**Search for the thickness of a film with (001) faces that sets the electron affinity of La2SO6 (C2/c)**

Using PBEsol in Quantum ESPRESSO, runs at several settings of the thickness of a film with (001) faces are made until the electron affinity of La2SO6 (C2/c) lies within 0.009 eV of 0.994 eV. The available settings are limited to 4, 7.9, 11.9 and 15.9 Å.

At 11.9 Å, the first run yields 0.965 eV. The result is too low. With only one point the direction is unknown, so the next run is at 4 Å, giving 1.145 eV. With the target bracketed by the runs at 4 Å and 11.9 Å, the next setting is 7.9 Å, which gives 0.994 eV. The target value 0.994 eV is reached within the tolerance, which ends the search.

The table below lists all runs described above, in the order in which they were performed.

| thickness (Å) | electron affinity (eV) |
|---|---|
| 11.9 | 0.965 |
| 4 | 1.145 |
| 7.9 | 0.994 |